The question is this. At what biaxial strain in the (0001) plane does the volume per atom of Ti2AlC (P6_3/mmc) reach 13.796 Å³, within 0.030 Å³? We answer it with PBE calculations in Quantum ESPRESSO 7.5. Calculations can be run at -1.5, -0.75, 0, +0.75 and +1.5 %, and at no other setting.

A first calculation at 0 % gives 13.979 Å³. So far the value is too high. Since stretching a crystal usually gives it more volume, the search moves to -1.5 %. The result is 13.655 Å³. Fit a straight line to the last two points. It meets the target at about -0.85 %. So the next run is at -0.75 %, the nearest setting, and gives 13.815 Å³. This is within the tolerance, so the search ends.

All of these runs are collected in the following table. They appear in the order they were carried out.

```json
[
  {"strain (%)": 0, "volume per atom (Å³)": 13.979},
  {"strain (%)": -1.5, "volume per atom (Å³)": 13.655},
  {"strain (%)": -0.75, "volume per atom (Å³)": 13.815}
]
```